The search covers 14 crystals of space group Pm-3, looking for one with a density of 7.4 g/cm³, within 0.3 g/cm³. Each candidate is calculated separately with r2SCAN in VASP 6.6.1. The following table lists the known mean atomic mass of each candidate.

\begin{tabular}{lr}
\hline
candidate & mean atomic mass (u) \\
\hline
Ti6InSn & 65 \\
RhIrMo6 & 109 \\
Mo6SiGe & 85 \\
Ta6SiGe & 148 \\
Ti6AlNi & 47 \\
Nb6AlSb & 88 \\
Nb6AlGa & 82 \\
Nb6InSn & 99 \\
V6InSn & 67 \\
V6SiAs & 51 \\
AlIrMo6 & 99 \\
Nb6AlPb & 99 \\
Ta6InSn & 165 \\
Nb6InPt & 108 \\
\hline
\end{tabular}

Earlier results for crystals of space group Pm-3 show that those with a higher mean atomic mass mostly have a higher density. This guides the choice of the next candidate.

1. For Nb6AlPb, the first candidate, the result is 9.0 g/cm³.
2. The result lies above the target. We move to a crystal with a lower mean atomic mass, Nb6AlGa (82 u), and get 7.9 g/cm³.
3. A linear estimate from the last two results points to a mean atomic mass near 74 u. The closest remaining candidate is V6InSn, with 67 u, and its result is 7.4 g/cm³.

That is close enough to the target to end the search, after three runs, with this crystal.